Which of 15 crystals that contain selenium has a density of states near the Fermi level of 0.661 states/eV per atom, to within 0.020 states/eV per atom, is determined by calculating one candidate after another with AM05 in SIESTA 5.4.2. The structures used here were obtained from a previous relaxation with PBEsol.

The following table gives the known mean atomic mass of each candidate.

| candidate | structure | mean atomic mass (u) |
|---|---|---|
| Ni2TeSe | P-6m2 | 80.99 |
| CuPtSeO | R3m | 88.40 |
| Ba2CuWSe6 | I4/m | 99.59 |
| PtTeSe | P2_1/m | 133.88 |
| VSe2 | Imma | 69.63 |
| CoSe | NiAs type | 68.95 |
| Zn2TeSe | P-6m2 | 84.33 |
| Sb3Se2 | P-42_1m | 104.64 |
| Ba2CuTeSe6 | I4/m | 93.96 |
| Cd3TeSe2 | P-3m1 | 103.80 |
| Ba2HfTiSe6 | P-3m1 | 97.48 |
| MnSe | NiAs type | 66.95 |
| ZrSnSe4 | P-4m2 | 87.64 |
| Cu3Se2 | P-42_1m | 69.72 |
| NiSe | NiAs type | 68.83 |

Among crystals that contain selenium, earlier results indicate that the density of states near the Fermi level is mostly lower where the mean atomic mass is higher. This trend was used in selecting candidates. The search is started with Zn2TeSe, which gives 0.197 states/eV per atom. With the result below the target, MnSe is selected next for its lower mean atomic mass of 66.95 u. This yields 0.726 states/eV per atom. The straight line through the latest two results reaches the target near a mean atomic mass of 69.09 u. CoSe, whose mean atomic mass of 68.95 u is the closest of the remaining candidates, is calculated next and gives 0.950 states/eV per atom. The result for CoSe moved away from the target, contrary to the rule of thumb, so the mean atomic mass alone does not determine the outcome. The search is continued. Since the value is too high, the search moves to a higher mean atomic mass. For Ni2TeSe, with 80.99 u, 0.646 states/eV per atom is obtained. As this value lies within the tolerance of the target, the search among the crystals was concluded with this candidate.